Selection from films with (110) faces that contain nitrogen by minimum direct gap

The minimum direct gap is calculated with PBE in GPAW 26.7.0 for one candidate at a time, until one of 14 films with (110) faces that contain nitrogen gives 2.62 eV within 0.08 eV.

Values of mean nearest-neighbour distance already calculated for the candidates are collected in the following table.

<table>
<tr><th>candidate</th><th>crystal structure</th><th>film</th><th>mean nearest-neighbour distance (Å)</th></tr>
<tr><td>YScInN3(110)</td><td>I4mm</td><td>9.5 Å</td><td>2.25</td></tr>
<tr><td>NbNO(110)</td><td>I4_1md</td><td>8.4 Å</td><td>1.88</td></tr>
<tr><td>ScAlN2(110)</td><td>P4/mmm</td><td>8.7 Å</td><td>2.08</td></tr>
<tr><td>Ge6P2N4O3(110)</td><td>–</td><td>9 Å, P at the surface</td><td>1.86</td></tr>
<tr><td>Ge2N2O(110)</td><td>Imm2</td><td>11.8 Å</td><td>1.80</td></tr>
<tr><td>InN(110)</td><td>zinc blende</td><td>5.4 Å</td><td>2.11</td></tr>
<tr><td>Ge6Sb2N4O3(110)</td><td>–</td><td>9 Å, Sb at the surface</td><td>1.93</td></tr>
<tr><td>LaYSc2In2N6(110)</td><td>–</td><td>10 Å, La at the surface</td><td>2.24</td></tr>
<tr><td>AlN(110)</td><td>zinc blende</td><td>6.2 Å</td><td>1.84</td></tr>
<tr><td>BN(110)</td><td>zinc blende</td><td>6.4 Å</td><td>1.51</td></tr>
<tr><td>Ge6As2N4O3(110)</td><td>–</td><td>9 Å, As at the surface</td><td>1.89</td></tr>
<tr><td>ScBN2(110)</td><td>C2/m</td><td>7.8 Å</td><td>1.59</td></tr>
<tr><td>ScN(110)</td><td>rock salt</td><td>9.6 Å</td><td>2.12</td></tr>
<tr><td>Al3PN2(110)</td><td>Cmc2_1</td><td>5.0 Å</td><td>1.94</td></tr>
</table>

For films with (110) faces that contain nitrogen, earlier calculations indicate that the minimum direct gap is mostly smaller where the mean nearest-neighbour distance is larger. Candidates are selected with this in mind.

For Ge6P2N4O3(110), the first candidate, the minimum direct gap comes out as 0.56 eV.

Too low. A smaller mean nearest-neighbour distance is chosen next, that of BN(110) (1.51 Å), which yields 2.57 eV.

With two runs made in total, this crystal is identified as the one sought.